Reaching a chosen band gap in WS2 (P6_3/mmc) by adjusting number of layers

We want to find the number of layers at which WS2 (P6_3/mmc) attains a band gap of 1.90 eV, to within 0.05 eV. This is done with a series of calculations using HSE06@PBE in GPAW 26.7.0. It should be kept in mind that the geometries come from a prior relaxation with PBE+D3(BJ). Runs can be made at 1, 2, 3 and 4 layers, but not at values in between or beyond these.

We begin at 4 layers, where the calculation yields 1.53 eV. An extreme setting was used for the first run, and the value it produced is too low. This leaves settings on one side only, and the natural next step is 3 layers. That run gives 1.63 eV.

The previous step moved toward the target without reaching it. We therefore continue to 1 layer, where the result is 2.61 eV. The results at 1 layer and 3 layers fall on either side of the target. A run at 2 layers, in between, yields 1.89 eV. The run at 2 layers gives 1.89 eV, which meets the target of 1.90 eV. In total, four runs were needed.

To close this part, the table below summarizes every run in the sequence in which it was carried out.

| layers | band gap (eV) |
|---|---|
| 4 | 1.53 |
| 3 | 1.63 |
| 1 | 2.61 |
| 2 | 1.89 |